The task is to find, among 9 crystals with the rutile structure, one with a static permittivity of 7.72, within 0.40. Candidates are calculated one by one with r2SCAN in the unnamed plane-wave code.

The table lists the band gap of each candidate. The values come from earlier calculations.

```
candidate  band gap (eV)
ThO2                4.72
SnO2                1.77
CeO2                2.34
ZnF2                4.28
MgCl2               5.54
SrCl2               5.96
MgBr2               4.02
MgH2                4.39
MgF2                8.07
```

Among crystals with the rutile structure, earlier results link the two properties. When the band gap is larger, the static permittivity is mostly lower. The choice follows this.

The search begins with SnO2, whose static permittivity is 11.17. The last result is too high. So a crystal with a larger band gap is next: MgBr2, with 4.02 eV. It gives 9.38. Linear estimate from the last two results: a band gap of about 6.11 eV. The nearest remaining candidate is SrCl2 (5.96 eV). Result: 6.48. Since the result is too low, the next candidate has a smaller band gap. This is MgCl2, with 5.54 eV. Its result: 7.64. This crystal matches the target 7.72. The search stops after four runs.